The question is at which pressure the volume per atom of Tl3SbCl6 (Fm-3m) reaches 30.93 Å³, within 0.50 Å³. Calculations with PET-OMat-S in UPET 0.3.1 answer it. Each run must use one of the settings 0, 1.5, 3 and 6 GPa.

The first run, at 3 GPa, gives 32.10 Å³. The value so far is too high. It is known that pressure lowers the volume per atom. The next setting is chosen on the side this points to. That setting is 6 GPa. It gives 29.60 Å³. The settings 3 GPa and 6 GPa are neighbours among those available. The target of 30.93 Å³ lies between their results. Neither result is within the tolerance. The closer of the two is 3 GPa, with 32.10 Å³. A straight line between the two results reaches the target at about 4.4 GPa.